The biaxial strain in the (0001) plane required for CdZnS2 (P3m1) to have a density of 4.529 g/cm³, within a tolerance of 0.008 g/cm³, is found through a series of PBEsol calculations in VASP 6.6.1. Calculations are available only at the settings -1, 0, +1 and +2 %.

Starting at 0 %, the calculation returns 4.581 g/cm³.

Physical reasoning fixes the next step. The present value is too high, and stretching a crystal usually lowers its density, so the search continues with +2 %, giving 4.469 g/cm³.

Following a straight line through the two latest results leads to about +0.9 %. The nearest setting, +1 %, produces 4.524 g/cm³.

The result therefore matches the target of 4.529 g/cm³ within the tolerance, and no further runs are needed.